At which biaxial strain in the (001) plane does BaSrZr2O6 (Fm-3m) have a volume per atom of 13.909 Å³, within 0.030 Å³? Calculations with PET-OMAD-S+D3(BJ) in UPET 0.3.1 provide the answer. We cannot choose the setting freely, because runs are possible only at -2.4, -1.6, -0.8 and 0 %.

At -1.6 %, the starting point, the result is 13.755 Å³.

As stretching a crystal usually gives it more volume, and the present value is too low, the search moves towards -0.8 %. With this setting we obtain 13.925 Å³.

Since this lies within the tolerance, no further runs are needed. In total the search took two runs.